The shear modulus is to be 80 GPa, within 2 GPa, for one of 9 crystals that contain aluminium. Candidates are calculated singly with PET-OMat-S+D3(BJ), using UPET. From earlier calculations, the mean nearest-neighbour distances of the candidates are as follows.

| candidate | structure | mean nearest-neighbour distance (Å) |
|---|---|---|
| Al3In3As5P | P3m1 | 2.4888 |
| AlInBiAs | R3m | 2.5783 |
| Al2InSbAs2 | Imm2 | 2.5232 |
| Al4GaAs5 | Imm2 | 2.4548 |
| AlGa5As2P4 | Cm | 2.3721 |
| AlGa2BAs4 | Pm | 2.2746 |
| ScAl2Ga2N5 | P1 | 2.0379 |
| Al3In5Sb4As2P2 | Cm | 2.5549 |
| AlSb | zinc blende | 2.6648 |

Earlier results for crystals that contain aluminium show that those with a larger mean nearest-neighbour distance mostly have a lower shear modulus. This guides the choice.

First, AlGa5As2P4: 46 GPa.

Too low, so AlGa2BAs4 is tried next, with its smaller mean nearest-neighbour distance of 2.2746 Å. Result: 47 GPa.

Too low. We therefore take ScAl2Ga2N5, whose mean nearest-neighbour distance is smaller (2.0379 Å), and obtain 152 GPa.

Result: no crystal found. On the evidence so far and the rule behind the search, the mean nearest-neighbour distance of the crystal sought is expected to lie between 2.0379 Å and 2.2746 Å. The remaining candidates all fall outside this range. For reference, the closest value was 47 GPa, obtained for AlGa2BAs4.